### Locating a prescribed electron affinity among films that contain lead

Of 11 films that contain lead, one with an electron affinity of 2.54 eV, within 0.06 eV, is sought. Each candidate is calculated in turn with PBE in VASP. Earlier calculations give the following values of band gap for the candidates.

```
candidate	crystal structure	film	band gap (eV)
ZrTiPb2O6(010)	Amm2	8.0 Å	2.55
SnPbSe2(100)	P4/nmm	8.7 Å	0.84
GePb(110)	zinc blende	4.6 Å	0.32
LiPbIO(010)	C2/m	4.1 Å	3.10
SnPb4SeS4(100)	I4mm	6.4 Å	0.49
PbSe(110)	rock salt	10.9 Å	0.15
Pb5Se3S2(110)	C2/m	8.2 Å	1.06
CdPbSeS(10-10)	P6_3mc	10.7 Å	1.49
SiPbC2(11-20)	R3m	6.8 Å	0.18
GePbSe2(110)	P4/mmm	9.0 Å	0.54
TiSnPb2O6(010)	Amm2	16.0 Å	2.06
```

In earlier results for films that contain lead, the electron affinity is mostly smaller where the band gap is larger. This is used to select among the candidates.

Run 1, TiSnPb2O6(010): 3.23 eV. Too high. Next candidate, larger in band gap: LiPbIO(010) (3.10 eV), with 2.18 eV. A straight line through the last two results puts the target at a band gap of about 2.74 eV. Nearest among those left: ZrTiPb2O6(010) (2.55 eV), which gives 2.57 eV. The target is 2.54 eV, and this crystal meets it. Total: three runs.